Which pressure brings the maximum atomic spin moment of CaFeSO (Cmc2_1) to 2.77 μB? We accept results within 0.01 μB. Each run is done with VASP 6.6.1 at the PBE level. Only the settings 0, 2, 4 and 8 GPa are available for runs.

Starting point: 2 GPa. This gives 2.95 μB.

The result lies above the target. A second run at 0 GPa should show the direction. It gives 3.01 μB.

From a linear estimate, the target lies at about 8.0 GPa. We pick 8 GPa, the nearest available setting, and get 2.77 μB.

The result falls within the tolerance. The search is done, with three runs in total.